The search covers 12 point defects in crystals that contain scandium. Maximum gap near the Fermi level is calculated successively with PBEsol in VASP until a value within 0.1 eV of 1.0 eV is found.

The table lists the distance to the site's neighbours of every candidate, taken from earlier calculations.

| candidate | crystal structure | defect | mean distance to neighbours (Å) |
|---|---|---|---|
| Sc3Al2GaN6 | Cm | 5.56% O | 2.0405 |
| Sc2PICl2 | – | Se-doped, sheet, cell of 24 atoms | 2.6326 |
| ScAlGa2O6 | R3 | Cd-doped, cell of 40 atoms | 2.2081 |
| Sc3InN4 | R-3m | Ge-doped, cell of 32 atoms | 2.1335 |
| Sc3GaInN5 | Cm | Y-doped, cell of 30 atoms | 2.3106 |
| Sc2SeSO | P6_3mc | 8.33% Ca | 2.2837 |
| La3ScO6 | R3 | Zr-doped, cell of 30 atoms | 2.1895 |
| Sc2AlIn3N6 | P3m1 | 11.1% Hg | 2.4175 |
| LuScTa2O8 | P2 | W-doped, cell of 24 atoms | 1.9840 |
| LuScTi2O7 | C2 | 16.7% V | 1.8073 |
| Sc2AlGaO6 | R3 | Ti-doped, cell of 40 atoms | 2.0635 |
| Sc2GeTe4 | – | Hg-doped, sheet, cell of 28 atoms | 3.3355 |

In earlier results for point defects in crystals that contain scandium, distance to the site's neighbours and maximum gap near the Fermi level mostly move in opposite directions: a larger distance to the site's neighbours means a smaller maximum gap near the Fermi level. This informs which candidate is tried. Candidate 1: Se-doped Sc2PICl2, result 0.6 eV. This is too low, so a crystal with a smaller distance to the site's neighbours is next: Sc2AlIn3N6 with 11.1% Hg, with 2.4175 Å. It gives 1.0 eV. This crystal fits the search, which ends after two runs.